Screening crystals that contain boron for a target Debye temperature

Which of 13 crystals that contain boron has a Debye temperature of 1231.6 K, within 30.0 K? We calculate the Debye temperature one candidate at a time with PBEsol in Quantum ESPRESSO. Each candidate's mean atomic mass is already available, as shown below.

```json
[
  {"candidate": "TiB2", "structure": "P6/mmm", "mean atomic mass (u)": 23.2},
  {"candidate": "BNO4", "structure": "I-4", "mean atomic mass (u)": 14.8},
  {"candidate": "Sc6InSnB2", "structure": "Fm-3m", "mean atomic mass (u)": 52.5},
  {"candidate": "B3SbAs2", "structure": "P3m1", "mean atomic mass (u)": 50.7},
  {"candidate": "Sc3InB", "structure": "Pm-3m", "mean atomic mass (u)": 52.1},
  {"candidate": "Al3BP2N2", "structure": "P-4m2", "mean atomic mass (u)": 22.7},
  {"candidate": "Al2GaBN4", "structure": "Pmm2", "mean atomic mass (u)": 23.8},
  {"candidate": "InBSbP", "structure": "R3m", "mean atomic mass (u)": 69.6},
  {"candidate": "AlBSbP", "structure": "P3m1", "mean atomic mass (u)": 47.6},
  {"candidate": "Al2BAsP2", "structure": "Imm2", "mean atomic mass (u)": 33.6},
  {"candidate": "B4PN3", "structure": "Pm", "mean atomic mass (u)": 14.5},
  {"candidate": "GaBP2", "structure": "R3m", "mean atomic mass (u)": 35.6},
  {"candidate": "B2PN", "structure": "Cm", "mean atomic mass (u)": 16.7}
]
```

Since earlier results for crystals that contain boron mostly pair a higher mean atomic mass with a lower Debye temperature, we choose candidates accordingly.

We start with GaBP2, which gives 607.1 K.

Since the value falls short, we try B4PN3, whose mean atomic mass is lower at 14.5 u. It gives 1500.8 K.

A straight line through the last two results puts the target at a mean atomic mass of about 20.9 u. The closest remaining candidate is Al3BP2N2 (22.7 u), which gives 793.1 K.

The last two results point, on a straight line, to a mean atomic mass of about 17.6 u. The nearest remaining crystal is B2PN, with 16.7 u, giving 1257.0 K.

This crystal fits the search, and no further candidates need to be checked.